A crystal with a mean nearest-neighbour distance of 1.979 Å within 0.040 Å is sought among 15 crystals that contain indium. The calculations, performed one candidate at a time, employ OFR2 in VASP.

Known values of mean atomic mass for the candidates are given below.

```
candidate       structure  mean atomic mass (u)
InCdPS                R3m                 72.57
In2Au        antifluorite                142.20
InSb          zinc blende                118.29
Ba2Al3InO8             P3                 42.74
InBi               P4/nmm                161.90
InSb                 Cmcm                118.29
Zr2InN           P6_3/mmc                 77.82
GaInP2               P3m1                 61.62
InFe               P6/mmm                 85.33
InN              wurtzite                 64.41
In2SbAs            P4/mmm                106.58
AlGa4In3As8            Pm                 78.11
V2InN            P6_3/mmc                 57.68
In2BiSb              P4mm                140.09
InSb            rock salt                118.29
```

Within crystals that contain indium, a higher mean atomic mass has mostly been found together with a larger mean nearest-neighbour distance in previous results, and this observation informs which candidate is examined next. The search starts with In2SbAs, which gives 2.920 Å. The value lies above the target. The next candidate, Ba2Al3InO8, has a lower mean atomic mass of 42.74 u and gives 1.924 Å. Drawing a straight line through the last two points, the target corresponds to a mean atomic mass near 46.27 u. Of those left, V2InN is closest at 57.68 u, and its result is 2.223 Å. The search thus closes without a result. Within the framework of the guiding rule, the results indicate that the wanted crystal should have a mean atomic mass from 42.74 u to 57.68 u, a range that contains none of the untried candidates. The closest result, obtained for Ba2Al3InO8, was 1.924 Å.